Here the goal is an electron affinity of 3.06 eV, to within 0.08 eV, and the candidates are 9 films with (10-10) faces. Using PBE in the unnamed code, we calculate them one at a time.

The band gap of every candidate is known from previous calculations. Here they are:

```
candidate             crystal structure                     film  band gap (eV)
MgZn3CdCuO6(10-10)                    –  10 Å, Cu at the surface           0.41
CdPbTe2(10-10)                     R-3m                    6.5 Å           0.64
InN(10-10)                     wurtzite                   15.5 Å           0.17
AlGa2In3As3P3(10-10)               P31m                   18.5 Å           0.69
SiGe(10-10)                        R-3m          4.6 Å, H-capped           2.00
MgCdO2(10-10)                      R-3m                    3.6 Å           0.34
CaLiAs(10-10)                     P-62m                    6.2 Å           0.56
In6SbAs2P3(10-10)                  P31m                    6.5 Å           0.93
Ga5InAs3P3(10-10)                  P31m                   12.0 Å           1.27
```

For films with (10-10) faces, earlier results show that band gap and electron affinity tend to move in opposite directions: a larger band gap mostly means a smaller electron affinity. We use this to pick the next candidate.

We start with InN(10-10), which comes out at 4.97 eV. That is too high, so the next pick has a larger band gap: Ga5InAs3P3(10-10), at 1.27 eV. It gives 3.89 eV. The result is above the target, so we turn to a crystal with a larger band gap, namely SiGe(10-10) (2.00 eV), which gives 3.08 eV. With this result, the search is over: this is the crystal we wanted, found after three runs.